**Searching rhodium-doped crystals for a wanted substitution energy**

This entry follows a search among 8 rhodium-doped crystals for a substitution energy of -1.0 eV, to within 0.1 eV. Each candidate was calculated in turn with SevenNet-0 in SevenNet.

Earlier calculations give the following values of distance to the site's neighbours for the candidates.

| candidate | crystal structure | defect | mean distance to neighbours (Å) |
|---|---|---|---|
| GeO2 | P4_2/mnm | Rh-doped, cell of 48 atoms | 1.98 |
| Cu2ZnSnS4 | I-4 | Rh-doped, cell of 32 atoms | 2.32 |
| FeCo2Si | Heusler | Rh-doped, cell of 32 atoms | 2.52 |
| ZnO | wurtzite | Rh-doped, cell of 36 atoms | 2.08 |
| RuP2 | Pnnm | Rh-doped, cell of 24 atoms | 2.40 |
| Co | Fd-3m | Rh-doped, cell of 24 atoms | 2.74 |
| EuRu4P12 | Im-3 | Rh-doped, cell of 34 atoms | 2.40 |
| CoSn2 | I4/mcm | Rh-doped, cell of 24 atoms | 2.80 |

Within rhodium-doped crystals, the distance to the site's neighbours and the substitution energy have mostly moved in opposite directions in earlier results: a larger distance to the site's neighbours, a lower substitution energy. That helps decide where to look.

The first candidate is Rh-doped FeCo2Si, whose substitution energy comes out at -0.2 eV.

Too high, so we looked for a larger distance to the site's neighbours. The choice is Rh-doped Co, whose distance to the site's neighbours is 2.74 Å, and the result is -0.2 eV.

Above the target, so the search turns to a larger distance to the site's neighbours. For Rh-doped CoSn2, with a distance to the site's neighbours of 2.80 Å, the result is -1.0 eV.

The search is finished: this is the crystal that was sought, found after three runs.